# Which share of As replaced by P gives AlAs (zinc blende) the volume per atom I wanted

I wanted to find the share of As replaced by P at which AlAs (zinc blende) has a volume per atom of 22.222 Å³, give or take 0.100 Å³, and used PBEsol in VASP to get there. My runs are limited to 0, 25, 50, 75 and 100 %, with nothing in between.

My first run was at 100 %, which gives 20.470 Å³. A run at one limit of the range gave a value that is too low. The search can only move inward from there. Next comes 50 %, with a result of 21.651 Å³. Linearly, the last two runs point to about 26 %. I used 25 %, the nearest available setting, which comes out at 22.274 Å³. This is close enough to 22.222 Å³, so no further runs were needed.